This search aimed to find the pressure that brings the lattice parameter a of LaCuNCl (R3m) to 3.8794 Å, within 0.0100 Å. All runs used PET-MAD-S 1.6 in UPET. The possible settings were 0, 1.5, 3 and 6 GPa, and runs were restricted to these.

We started at 3 GPa, which gave 3.9013 Å. Because pressure usually shortens the lattice parameters and the last result was too high, the next setting followed directly: 6 GPa. Its run gave 3.8472 Å. We found no setting that hit 3.8794 Å within the tolerance. The neighbouring settings 3 GPa and 6 GPa fell on either side of it, and the closer result came from 3 GPa, at 3.9013 Å. A straight line through both results crossed the target near 4.2 GPa.